This search looks for the share of Sn replaced by Pb that gives CdSn3S4 (Pm-3m) a density of 7.128 g/cm³, allowing 0.090 g/cm³. All runs are done in UPET 0.3.1 with PET-MAD-S 1.6. Only the settings 0, 33.3, 66.7 and 100 % are accessible to the calculations.

The search starts at 66.7 %, which gives 6.483 g/cm³. The result falls short of the target, and one run gives no direction. The second run, at 33.3 %, yields 5.875 g/cm³. The direction was wrong. A run at 100 %, on the opposite side, gives 7.071 g/cm³. This meets the target of 7.128 g/cm³ within the tolerance, and the search is complete after three runs.